Which of 11 crystals that contain silicon has a minimum direct gap of 2.6 eV, within 0.1 eV? To find out, I calculated the minimum direct gap for one candidate at a time. I used HSE12 in VASP 6.6.1. Before these calculations, all structures were relaxed with r2SCAN. The following table gives the mean atomic mass of each candidate, which is already known.

\begin{tabular}{lr}
\hline
candidate & mean atomic mass (u) \\
\hline
Si7Sn (P-4m2) & 39.4 \\
Li2MgSiSe3S (Cm) & 41.9 \\
Si7Ge (P-4m2) & 33.7 \\
MgAu2SiSe3S (Cm) & 89.4 \\
Si4GeC5 (P3m1) & 24.5 \\
Si7GeC8 (F-43m) & 22.8 \\
BaSi2 (P4\_332) & 64.5 \\
Si4SnC5 (P3m1) & 29.1 \\
Mg2Si (antifluorite) & 25.6 \\
SrGaSiH (P3m1) & 46.6 \\
Si7PbC8 (F-43m) & 31.2 \\
\hline
\end{tabular}

We use a trend to guide the search. For crystals that contain silicon, earlier results link a higher mean atomic mass to a smaller minimum direct gap in most cases.

1. First, SrGaSiH is calculated. The result is 1.9 eV.
2. The result falls short of the target. The next crystal needs a lower mean atomic mass. Si7Ge fits this with 33.7 u. Its result is 1.4 eV.
3. With Si7Ge, the search moved in the wrong direction. This goes against the rule of thumb. Other things besides the mean atomic mass must matter. The next step follows. Since the value is too low, the search moves to a lower mean atomic mass. The next candidate is Si7GeC8, with 22.8 u. It gives 2.6 eV.

This crystal meets the target. No further candidates need to be checked.